Which of 12 crystals that contain aluminium has a mean nearest-neighbour distance of 2.58 Å, within 0.03 Å? We calculate the mean nearest-neighbour distance for one candidate at a time, with LDA in VASP. The mean atomic mass is already known for every candidate. The table lists it.

| candidate | structure | mean atomic mass (u) |
|---|---|---|
| Al7Pt3 | Im-3m | 77.4 |
| ScAl2BN4 | P3m1 | 20.7 |
| AlGa2Sb3 | P3m1 | 88.6 |
| Ca2TaAlO6 | P4/mmm | 38.4 |
| La2YAlO6 | C2/m | 49.0 |
| Al3AsPN | P3m1 | 33.5 |
| ScAlIn2O6 | P-6m2 | 39.8 |
| AlSn2 | I4/mmm | 88.1 |
| AlS | P6_3/mmc | 29.5 |
| Al8CuPtRu6 | Pmmm | 67.6 |
| TiTaAlC | P6_3mc | 67.0 |
| LiAl3 | Cu3Au type | 22.0 |

For crystals that contain aluminium, earlier results link mean atomic mass and mean nearest-neighbour distance. Where the mean atomic mass is higher, the mean nearest-neighbour distance is mostly larger too. This helps us pick candidates. The first candidate is Ca2TaAlO6. Its mean nearest-neighbour distance comes out as 2.01 Å. The result is too low. A crystal with a higher mean atomic mass should help. We choose Al7Pt3, at 77.4 u, and get 2.54 Å. Linear estimate puts the mean atomic mass at about 80.3 u, so AlSn2 (88.1 u) is next. It gives 3.01 Å. No crystal was found. The wanted mean atomic mass lies between 77.4 u and 88.1 u, judging by the results and the rule that guided the search. The untried candidates all fall outside this range. The closest was Al7Pt3, with 2.54 Å.